The task in this entry is to find the biaxial strain in the (0001) plane at which the in-plane stress of Ta4CN (P31m) comes to -2.45 GPa, with a tolerance of 0.30 GPa. I use SevenNet-0 in SevenNet. I can only run calculations at the following settings: -1, -0.5, +0.5 and +1 %.

The first run, at +0.5 %, gives 1.58 GPa.

The value so far is too high. Since more stretching needs more tensile stress, I move to -0.5 %, which gives -1.66 GPa.

The last step went the right way but not far enough, so I go on to -1 %. It gives -3.31 GPa.

The target of -2.45 GPa lies between the results for -1 % and -0.5 %, which are neighbouring settings, but neither result is within the tolerance. The closest is -0.5 %, with -1.66 GPa. A straight line between the two results reaches the target at about -0.74 %.